The biaxial strain in the (0001) plane at which the minimum direct gap of AlGa2N3 (P3m1) comes to 2.05 eV, within 0.02 eV, is sought. Calculations were performed with PBEsol in VASP. No settings other than 0, +1, +2 and +3 % were considered in the calculations.

The search is started at 0 %, where 2.30 eV is obtained. The extreme setting used first gave too high a value. Consequently, only the settings on one side were left to be tried, and the run with +2 % followed, yielding 2.06 eV. The deviation from the target is within the tolerance. The search was therefore closed.